The question is which of 10 crystals of three elements has a formation energy of −0.79 eV/atom. A tolerance of 0.07 eV/atom is allowed. Each candidate is calculated one at a time with PBEsol in SIESTA. From earlier calculations we have the following mean nearest-neighbour distances.

```
candidate          mean nearest-neighbour distance (Å)
LiInO2 (Cmmm)                                   1.9981
SrSeO4 (F-43m)                                  1.9146
LuGaO3 (R3m)                                    2.0761
VPt2Si3 (Pmc2_1)                                2.4386
Sc3InN4 (Cmmm)                                  2.2336
MnCoSn4 (I422)                                  2.7331
Ti2ZnSi (Pmmm)                                  2.7053
MgRuSn4 (I4/mcm)                                2.8429
Cu3AsSe4 (I-42m)                                2.4086
Nb2AsC (P6_3/mmc)                               2.3294
```

The choice rests on earlier results for crystals of three elements. There, a larger mean nearest-neighbour distance mostly comes with a higher formation energy.

Ti2ZnSi is calculated first. Its formation energy is −0.49 eV/atom. The value is too high. We choose VPt2Si3, whose mean nearest-neighbour distance is smaller, at 2.4386 Å. It returns −0.67 eV/atom. A straight line through the last two results puts the target at a mean nearest-neighbour distance of about 2.2608 Å. Among those left, Sc3InN4 comes nearest, at 2.2336 Å. It gives −1.73 eV/atom. The last two results define a straight line. It reaches the target at a mean nearest-neighbour distance of roughly 2.4154 Å. The nearest candidate left is Cu3AsSe4, at 2.4086 Å, which gives −0.03 eV/atom. The linear estimate from the last two results is a mean nearest-neighbour distance of about 2.3304 Å. The closest remaining candidate is Nb2AsC, with 2.3294 Å. Its result is −0.75 eV/atom. That is the crystal we wanted. The search took five runs.